### Searching crystals of three elements for a given density

I look among 14 crystals of three elements for one with a density of 6.408 g/cm³, within 0.090 g/cm³. Each candidate is calculated separately with rev-vdW-DF2 in CP2K.

The following table gives the known mean atomic mass of every candidate.

| candidate | mean atomic mass (u) |
|---|---|
| W4PI (P4mm) | 149 |
| Cd2SeS (P4/nmm) | 84 |
| Cd2SnO4 (Imma) | 58 |
| Y2Ge2Te5 (P-3m1) | 107 |
| ZrSn3Se8 (P-3m1) | 90 |
| HgCdSe2 (P3m1) | 118 |
| Ba2GeO4 (I4/mmm) | 59 |
| CdSn3O4 (P4mm) | 67 |
| ZrPtSe4 (C2/m) | 100 |
| TlBiS2 (R-3m) | 119 |
| InAlSb2 (P-4m2) | 96 |
| B3AsN2 (Imm2) | 23 |
| Mo2SeS3 (P3m1) | 61 |
| TiPtS4 (P2/m) | 62 |

Earlier results for crystals of three elements show that those with a higher mean atomic mass mostly have a higher density. I use this to choose the next candidate. For InAlSb2, the first candidate, I get a density of 4.837 g/cm³. This is too low, so I take a crystal with a higher mean atomic mass next: TlBiS2, whose mean atomic mass is 119 u. It gives 7.159 g/cm³. I draw a straight line through the last two points and read off a mean atomic mass of about 112 u. Among those left, Y2Ge2Te5 (107 u) is nearest, and I get 5.585 g/cm³. From a linear estimate through the last two results, I expect the target near a mean atomic mass of 113 u. The closest remaining candidate is HgCdSe2, at 118 u. It yields 6.461 g/cm³. With this result I have found the crystal I was looking for.